**Screening crystals of four elements for a target degree of spin polarisation near the Fermi level**

This section searches 8 crystals of four elements for a degree of spin polarisation near the Fermi level of 64.9 %, with a tolerance of 3.0 %. The degree of spin polarisation near the Fermi level is calculated for each candidate in turn, with WC in SIESTA. Structural relaxation was done beforehand with LDA, a different method from that of the calculations themselves. For each candidate, the mean atomic mass is already known:

```
candidate   structure  mean atomic mass (u)
La2TiVO6        Fm-3m                    47
MnCoNi3Pt3      P-4m2                   109
BaSrRu2O6        Imm2                    52
AuRuC2O6          R-3                    42
La2CoAuSb4      P-4m2                   128
La2TiMnO6       Fm-3m                    48
VAuC2O6           R-3                    37
La2MnRuO6       Fm-3m                    53
```

Earlier results for crystals of four elements show that those with a higher mean atomic mass mostly have a lower degree of spin polarisation near the Fermi level. This guides the choice of the next candidate. The first candidate is VAuC2O6, with a degree of spin polarisation near the Fermi level of 100.0 %. Since the value is too high, the search turns to a higher mean atomic mass, choosing La2MnRuO6 (53 u). It gives 21.2 %. On a straight line through the two latest results, the target corresponds to a mean atomic mass near 44 u. Next is AuRuC2O6, the closest of those left at 42 u. It gives 63.8 %. This crystal is the one that was looked for, so the search ends after three runs.